# Finding the strain along [0001] under uniaxial stress that gives GeSn2Te3 (P-3m1) its wanted volume per atom

For GeSn2Te3 (P-3m1), we search for the strain along [0001] under uniaxial stress that yields a volume per atom of 30.67 Å³ within 0.02 Å³, running PET-MAD-S 1.6 calculations in UPET 0.3.1. Runs are available at -1, 0, +1 and +2 % and at no other settings.

At 0 %, the first calculation yields 30.52 Å³. The search now has a value that is too low. Because stretching a crystal usually gives it more volume, it turns to +1 %, and this run produces 30.62 Å³.

We continue in the same direction to +2 %, since the last step did not go far enough. It gives 30.71 Å³. Between the adjacent settings +1 % and +2 %, the result passes through 30.67 Å³, but neither setting comes within the tolerance. Of the two, +2 % lies closer, giving 30.71 Å³. Interpolating linearly, the target corresponds to roughly +1.6 %.

The next table sets out each of these runs in the order in which they were performed.

```
strain (%)  volume per atom (Å³)
0                          30.52
1                          30.62
2                          30.71
```